Search over share of Zr replaced by Ti for a set lattice parameter a of Zr (hcp)

Target: a lattice parameter a of 3.03 Å for Zr (hcp), within 0.01 Å. To get there, the share of Zr replaced by Ti is changed and each run is calculated in VASP with PBE. The available settings are 0, 25, 50, 75 and 100 %, and no others can be run.

Beginning with 0 %, the value comes out at 3.23 Å. First run used the outermost setting, and the value was too high. That leaves settings on one side only. Next: 50 %, which gives 3.12 Å.

The last two runs, joined by a straight line, put the target near 91 %. Next is 100 %, the nearest available, with 2.93 Å. A straight line through the last two runs reaches the target at about 74 %. The nearest available setting is 75 %, which gives 3.04 Å. Result accepted: 75 % gives 3.04 Å, close enough to 3.03 Å, after four runs.